# Screening crystals of two elements by band gap

Task: among 11 crystals of two elements, find one with a band gap of 1.3 eV, within 0.2 eV. I compute one candidate at a time, using PBEsol+D3(BJ) in SIESTA. The mean nearest-neighbour distance of every candidate is already known from earlier calculations. I list them here.

```
candidate,structure,mean nearest-neighbour distance (Å)
AlAs,zinc blende,2.45
AlN,zinc blende,1.89
BAs,zinc blende,2.07
InN,zinc blende,2.16
GaSb,wurtzite,2.63
GeC,wurtzite,1.97
SiO2,I4_1/amd,1.76
CaS,rock salt,2.79
CdF2,fluorite,2.33
Bi3Sb,R3m,3.04
SiO2,I-4m2,1.63
```

For crystals of two elements, I know from earlier results that the band gap is mostly smaller when the mean nearest-neighbour distance is larger. I pick candidates accordingly. I start with SiO2 (I-4m2). Its band gap comes out at 6.4 eV. Too high. Moving to a larger mean nearest-neighbour distance, the next choice is GaSb (2.63 Å), which yields 0.2 eV. Linear estimate: the target lies near a mean nearest-neighbour distance of 2.45 Å. The closest remaining candidate is AlAs (2.45 Å), which gives 1.4 eV. This crystal meets the target. Done after three runs.